Here is the search for a lattice thermal conductivity at 300 K of 37 W/(m K), within 6 W/(m K), among 11 crystals of two elements. The lattice thermal conductivity at 300 K was calculated for one candidate at a time, with PET-MAD-S 1.6 in UPET 0.3.1. The table below gives the Debye temperature for each candidate, taken from earlier calculations.

```
candidate     structure  elastic Debye temperature (K)
BeS         zinc blende                         719.64
CdSe           wurtzite                         186.96
MgO            wurtzite                         577.48
MgSe           wurtzite                         258.26
FeAs2              Pnnm                         525.28
SiC         zinc blende                        1100.21
AlP         zinc blende                         544.91
FeSe2              Pnnm                         459.12
AuP2             P2_1/c                         274.73
Mg2Si      antifluorite                         588.11
ZnS            wurtzite                         349.73
```

Within crystals of two elements, earlier results point to a higher lattice thermal conductivity at 300 K for those with a higher Debye temperature in most cases, so I used that as a guide.

CdSe was calculated first and gave a lattice thermal conductivity at 300 K of 7 W/(m K).

The value falls short, which calls for a higher Debye temperature. MgSe, with 258.26 K, gave 23 W/(m K).

A linear estimate from the last two points suggests a Debye temperature of roughly 320.65 K. The closest remaining candidate is ZnS at 349.73 K, which gave 40 W/(m K).

This crystal fits the target, so no further candidates needed checking.